**Searching crystals of two elements for a chosen volume per atom**

We ask which of 9 crystals of two elements has a volume per atom of 29.0 Å³, within 0.7 Å³. The volume per atom is calculated with PBE+D3 in VASP, one candidate at a time. We start from the mean atomic mass of the candidates, which is known and listed here.

| candidate | structure | mean atomic mass (u) |
|---|---|---|
| TaS2 | P6_3/mmc | 81.7 |
| GaN | wurtzite | 41.9 |
| HgSe | zinc blende | 139.8 |
| BeTe | zinc blende | 68.3 |
| MoSe2 | P6_3/mmc | 84.6 |
| HfO2 | P2_1/c | 70.2 |
| HgTe | zinc blende | 164.1 |
| CdO | rock salt | 64.2 |
| HgS | zinc blende | 116.3 |

Within crystals of two elements, earlier results link a higher mean atomic mass to a larger volume per atom in most cases, which offers a guide for the search. The first candidate is HgS, and its volume per atom comes out as 25.8 Å³. As the value is too low, the next candidate should have a higher mean atomic mass. For HgSe, with 139.8 u, the calculation gives 29.4 Å³. The search thus ends with this crystal, which matches the target of 29.0 Å³ within the tolerance. In total it took two runs.